The aim was to find which of 12 crystals that contain lutetium had a maximum zone-centre phonon frequency without LO shift of 129.51 cm⁻¹, within 20.00 cm⁻¹. The maximum zone-centre phonon frequency without LO shift was calculated for one candidate at a time with PET-OMAD-S in UPET 0.3.1. The table below lists the mean nearest-neighbour distance of the candidates, taken from earlier calculations.

```
candidate,structure,mean nearest-neighbour distance (Å)
LuTl3,Cu3Au type,3.295
LuRu2Si2,I4/mmm,2.504
LuAu,CsCl type,3.021
LuInN2,P3m1,2.164
LuYGaN3,Imm2,2.222
LuRh3B,Pm-3m,2.233
LuHgSn,half-Heusler,2.936
Lu3InN,Pm-3m,2.509
LuTlCu2,Heusler,2.824
Lu3InP,Pm-3m,2.739
LuGa3,Cu3Au type,2.932
LaLuRu6Si4,P6/mmm,2.531
```

The choice of the next candidate was guided by earlier results for crystals that contain lutetium: in these, a larger mean nearest-neighbour distance was mostly found together with a lower maximum zone-centre phonon frequency without LO shift.

LuGa3 was taken as the first candidate. Its maximum zone-centre phonon frequency without LO shift was 179.98 cm⁻¹.

The result was above the target, and the next candidate was chosen with a larger mean nearest-neighbour distance. This was LuAu (3.021 Å), which gave 80.49 cm⁻¹.

The straight line through the two latest results met the target at a mean nearest-neighbour distance of about 2.977 Å, and LuHgSn, at 2.936 Å, was the nearest candidate left. It gave 124.32 cm⁻¹.

The value was within the tolerance, so this crystal was taken as the result of the search.